**The minimum direct gap of crystals that contain germanium: looking for a target value**

Out of 13 crystals that contain germanium, I looked for one with a minimum direct gap of 1.025 eV, within 0.100 eV. Each candidate was calculated in turn using optB88-vdW in CP2K 2026.2. The geometries come from an earlier relaxation with PBE.

Below is a table of the candidates with their mean atomic mass, which is already known.

\begin{tabular}{lrr}
\hline
candidate & structure & mean atomic mass (u) \\
\hline
Si3Ge3N8 & R3 & 30 \\
Ti2Pt2SiGe & P-4m2 & 98 \\
TiGe2O6 & C2 & 32 \\
SiGe5N8 & I-4 & 36 \\
Zr2HfGeO8 & P-4m2 & 47 \\
Si13Ge & R3m & 31 \\
Zn2GeSnO6 & R3 & 42 \\
SiGe3O8 & C2/m & 31 \\
Ge2SnTeSe2 & P3m1 & 92 \\
Ge6Te3Se2S & C2 & 84 \\
Si4GeC5 & P3m1 & 25 \\
HfGe5N8 & I-4 & 47 \\
GeO2 & P4\_12\_12 & 35 \\
\hline
\end{tabular}

Previous results indicate that, for crystals that contain germanium, those with a higher mean atomic mass tend to have a smaller minimum direct gap. I used this to select the candidates.

1. The first candidate is Ge6Te3Se2S, and its minimum direct gap comes out as 0.207 eV.
2. Since the result is too low, I moved to Zr2HfGeO8, whose mean atomic mass is lower at 47 u, and this gives 1.010 eV.

This is close enough to 1.025 eV to meet the tolerance, so this crystal is the one that was wanted.